**Selection by density of states near the Fermi level from crystals of space group P4mm that contain iridium**

Candidates are taken from 9 crystals of space group P4mm that contain iridium and calculated one by one with GPAW at the PBEsol level, until one has a density of states near the Fermi level within 0.1 states/eV per atom of 0.8 states/eV per atom.

For each candidate, the volume per atom from earlier calculations is listed below.

| candidate | volume per atom (Å³) |
|---|---|
| Ga4NiCu4Ir | 12.925 |
| TaAlCoIr | 13.575 |
| PtRhIr2 | 14.191 |
| Al3CoNiIr | 12.238 |
| Al3CuPtIr | 13.591 |
| Al3NiPtIr | 13.206 |
| Al3NiCuIr | 12.715 |
| Al3NiRhIr | 12.847 |
| PdPtIrSi3 | 13.774 |

Among crystals of space group P4mm that contain iridium, a larger volume per atom has mostly gone with a higher density of states near the Fermi level in earlier results, and the search uses this.

1. For Al3NiCuIr, the first candidate, the calculation gives 0.2 states/eV per atom.
2. Since the value is below the target, PtRhIr2 is chosen for its larger volume per atom (14.191 Å³). Result: 1.1 states/eV per atom.
3. Linear estimate from the last two results: volume per atom ≈ 13.699 Å³. Nearest remaining candidate: PdPtIrSi3 (13.774 Å³), result 0.6 states/eV per atom.

No untried candidate has a volume per atom in the interval from 13.774 Å³ to 14.191 Å³, which is where the results so far and the search rule place the wanted crystal. The search therefore ended without finding it. The closest result was 0.6 states/eV per atom, obtained for PdPtIrSi3.